## Tuning the maximum zone-centre phonon frequency without LO shift of SiGeO4 (Cmmm) by strain along [100] under uniaxial stress

The aim here is to find the strain along [100] under uniaxial stress at which SiGeO4 (Cmmm) has a maximum zone-centre phonon frequency without LO shift of 904.74 cm⁻¹, to within 2.00 cm⁻¹. The runs were done with r2SCAN in the unnamed plane-wave code. Calculations are available only at the following settings: -2.4, -1.2, 0, +1.2 and +2.4 %.

At +1.2 %, the starting point, the result is 895.75 cm⁻¹.

The result lies below the target. To learn which way to move, a second run was made at 0 %, and it gives 905.82 cm⁻¹. This is within the tolerance of the target, so the search stops here after two runs.